At which share of N replaced by As does the Debye temperature of GaN (wurtzite) come to 572.87 K, within a tolerance of 20.00 K? This is established through calculations with PBEsol using VASP 6.6.1. Only the settings 0, 16.7, 66.7, 83.3 and 100 % are accessible to calculation.

At 100 %, the first run produces a value of 330.78 K.

Because the initial run employed an extreme setting and its result fell short of the target, the search can continue in one direction only. The setting 66.7 % is taken next and yields 391.03 K.

The direction of the last step was correct, but its size was insufficient, so a run at 16.7 %, beyond the previous setting, follows. It gives 534.82 K.

A straight line fitted to the last two values meets the target at approximately 3 %. The run at 0 %, the setting closest to this estimate, returns 618.55 K.

Although the results for the adjacent settings 0 % and 16.7 % enclose the target of 572.87 K, both lie outside the tolerance. Of the two, 16.7 % gives the closer value, 534.82 K. On a linear interpolation the target would be reached at about 9 %.